# Finding the biaxial strain in the (001) plane that gives Si3GeSnC3 (Cm) the wanted volume per atom

The aim was to find the biaxial strain in the (001) plane at which Si3GeSnC3 (Cm) has a volume per atom of 14.51 Å³, to within 0.02 Å³, using r2SCAN calculations in VASP 6.6.1. The available runs are restricted to 0, +0.75, +1.5 and +2.25 %, and intermediate settings were not computed.

We started at +1.5 %, which gives 14.35 Å³.

Given that stretching a crystal usually gives it more volume, a value that is too low points toward +2.25 %, and the run there gave 14.51 Å³.

With this the target of 14.51 Å³ is met within the tolerance, and the search is complete.